The target is a minimum direct gap of 0.687 eV for Ge3SnO8 (Cmmm), within 0.020 eV, and the setting to be found is the strain along [001] under uniaxial stress. All runs use PBEsol in GPAW. All calculations used structures that had been relaxed beforehand with PBE. The available settings are limited to -4.5, -3, -1.5 and 0 %, and no runs are possible between or beyond them.

At 0 %, the first calculation gives 0.548 eV. The starting setting sat at the edge of what is available, and the value it produced is too low. That leaves only settings on one side. Running -3 % next gives 0.853 eV. Drawing a straight line through the last two results gives about -1.4 % for the target. The closest setting that can be run is -1.5 %. It gives 0.698 eV. With this result inside the tolerance, the search for 0.687 eV is complete after three runs.

The runs discussed so far are summarized below, in the sequence in which they were performed.

| strain (%) | minimum direct gap (eV) |
|---|---|
| 0 | 0.548 |
| -3 | 0.853 |
| -1.5 | 0.698 |